At which biaxial strain in the (0001) plane does the minimum optical phonon frequency of AlN (wurtzite) reach 227 cm⁻¹, within 1 cm⁻¹? We answer this with SevenNet-l3i5 calculations in SevenNet. You can only run the calculation at the following settings: -2.4, -1.6, -0.8 and 0 %.

Starting at 0 %, we obtain 237 cm⁻¹. Our first run sat at the end of the range of settings, and its value came out too high. Only settings on one side remain, so we try -1.6 % next, which gives 230 cm⁻¹. The linear estimate from the last two runs is about -2.29 %. Of the available settings, -2.4 % is nearest. It gives 227 cm⁻¹. That is close enough: -2.4 % gives 227 cm⁻¹, within the tolerance. The search is finished after three runs.

The table below lists all the runs described above, in the order in which they were made.

| strain (%) | min. optical phonon at Γ (cm⁻¹) |
|---|---|
| 0 | 237 |
| -1.6 | 230 |
| -2.4 | 227 |